Finding the pressure at which Al3Pt2 (P-3m1) reaches a wanted c-axis Drude plasma energy

For Al3Pt2 (P-3m1), we ask which pressure gives a c-axis Drude plasma energy of 4.31 eV, with a tolerance of 0.01 eV, and answer it with r2SCAN runs in the unnamed plane-wave code. Runs can be performed at 0, 5, 10 and 20 GPa, but not at any intermediate setting.

The first calculation, at 20 GPa, yields 4.52 eV. Starting from an extreme setting, the first result came out too high. This leaves the settings on one side only, and the next run, with 10 GPa, yields 4.42 eV. Drawing a straight line through the latest two points puts the target near −1.0 GPa. At 0 GPa, the closest setting, the result is 4.31 eV. This is within the tolerance, so the search ends here after three runs.